To pin down the biaxial strain in the (0001) plane at which Hg2TeS (P3m1) had a strain normal to the plane of 1.2 %, within 0.2 %, a series of r2SCAN runs was made in VASP 6.6.1. Only a fixed set of settings was available for the simulations: -2, -1, +1 and +2 %.

A first calculation at −2 % yielded 1.7 %.

The value so far was too high. Since a crystal that is stretched in a plane usually gets thinner across it, the next run used −1 %, which gave 0.9 %.

The search ended without a match. Between −2 % and −1 %, adjacent in the list of settings, the result passed through 1.2 %, but neither run was close enough. The nearer result belonged to −1 %, at 0.9 %. Drawing a straight line between the two suggested the target would be reached at roughly −1.4 %.